The task is to find the biaxial strain in the (010) plane at which Nd2Zn3Tl3 (Pmmm) has an in-plane stress of -0.611 GPa, to within 0.090 GPa, using calculations with PBE in VASP. Only -1.6, -0.8, +0.8 and +1.6 % are available as settings for the runs, and any answer must be chosen from among them.

At +1.6 %, where we start, the calculation gives 0.607 GPa. Since the value is too high and more stretching needs more tensile stress, there is no need to test settings on the other side. The next run, at -0.8 %, produces -0.555 GPa. This lies within the tolerance of the target, so the search ends here.